Calculations with MACE-MPA-0 in MACE were used to find the biaxial strain in the (001) plane at which PdPt3Si2Ge2 (Pm) has a mean nearest-neighbour distance of 2.4769 Å, within 0.0007 Å. Only the settings -2.4, -1.2, 0, +1.2 and +2.4 % can be computed.

The first run, at 0 %, gave 2.4728 Å. So far the result is too low. It is known that stretching a crystal usually moves its atoms apart. The search therefore moves to +2.4 %. There the value is 2.4794 Å.

A linear estimate from the last two runs places the target near +1.5 %. We used the nearest available setting, +1.2 %, and obtained 2.4765 Å. This meets the tolerance. In total, the search required three runs.